# Search over the strain along [0001] under uniaxial stress for a desired mean nearest-neighbour distance of GaN (wurtzite)

The target is a mean nearest-neighbour distance of 1.9671 Å for GaN (wurtzite), to within 0.0006 Å. Runs with optB88-vdW in VASP at different values of the strain along [0001] under uniaxial stress are used to locate it. The calculations are restricted to the following settings: -1.6, -0.8, 0, +0.8 and +1.6 %.

Starting at 0 %, we obtain 1.9637 Å.
Because stretching a crystal usually moves its atoms apart, a result that is too low tells us which side of the range to try next. We therefore choose +0.8 % and obtain 1.9655 Å.
Based on a linear estimate through the last two runs, the target should lie at about +1.51 %. At +1.6 %, the nearest available setting, the result is 1.9672 Å.
The result is close enough to the target of 1.9671 Å, and the search stops after three runs.